### Searching films with (110) faces for a target ionisation energy

This page records a search among 13 films with (110) faces for an ionisation energy of 4.468 eV, with a tolerance of 0.090 eV. Each candidate is calculated in turn with PBEsol in GPAW. Before these calculations, all structures had been relaxed using r2SCAN. Earlier calculations provide the band gap for every candidate, shown here.

| candidate | crystal structure | film | band gap (eV) |
|---|---|---|---|
| NaI(110) | rock salt | 11.3 Å | 3.086 |
| TiRhAs(110) | half-Heusler | 8.2 Å | 0.153 |
| LiCl(110) | rock salt | 3.6 Å | 5.678 |
| SnSiO4(110) | C222_1 | 10.2 Å | 2.531 |
| GaAs(110) | zinc blende | 6.1 Å | 0.276 |
| CaC2(110) | I4/mmm | 16.2 Å | 1.348 |
| Na2Se(110) | antifluorite | 14.5 Å | 1.974 |
| MgTe(110) | rock salt | 12.5 Å | 0.507 |
| InSb(110) | zinc blende | 11.7 Å | 0.578 |
| Ba2YNbO6(110) | Fm-3m | 12.0 Å | 2.555 |
| LiInO2(110) | I4_1/amd | 6.1 Å | 1.650 |
| MgPb2Te2Se(110) | I4mm | 9.4 Å | 0.702 |
| BiAsSe(110) | Pnma | 7.0 Å | 0.356 |

In earlier work on films with (110) faces, the ionisation energy has generally been higher where the band gap is larger, so we pick candidates with that in mind.

Starting with CaC2(110), the result is 4.978 eV. The result is too high. Choosing a smaller band gap, we take InSb(110), whose band gap is 0.578 eV, and get 4.450 eV. This crystal is the one sought, which ends the search after two runs.